### Search of crystals of space group Pmm2 that contain phosphorus for a specified value of volume per atom

The aim is to identify which of 13 crystals of space group Pmm2 that contain phosphorus has a volume per atom of 14.623 Å³, within 1.000 Å³. The volume per atom is calculated for one candidate at a time, using r2SCAN in VASP 6.6.1.

The following table lists the candidates and their known mean atomic mass.

| candidate | mean atomic mass (u) |
|---|---|
| CoPdAsP | 67.81 |
| Al3InAs2P2 | 50.94 |
| AlGaPN | 35.42 |
| AlGaIn2SbP3 | 67.63 |
| AlIn5As4P2 | 80.23 |
| Nb4AsP3 | 67.43 |
| AlInBiP | 95.44 |
| InBSbP | 69.59 |
| SrPbPBr | 101.42 |
| In2AsP | 83.88 |
| MgCuPI | 61.43 |
| AlGaAsP | 50.65 |
| BaPbPBr | 113.85 |

In earlier results for crystals of space group Pmm2 that contain phosphorus, those with a higher mean atomic mass have mostly shown a larger volume per atom. The search makes use of this relation when selecting candidates. The first candidate is BaPbPBr, whose volume per atom comes out as 44.701 Å³. Since the result exceeds the target, the next candidate should have a lower mean atomic mass. AlGaPN, at 35.42 u, is selected and yields 15.120 Å³. The value agrees with the target of 14.623 Å³ within the tolerance, so this crystal is the one being looked for.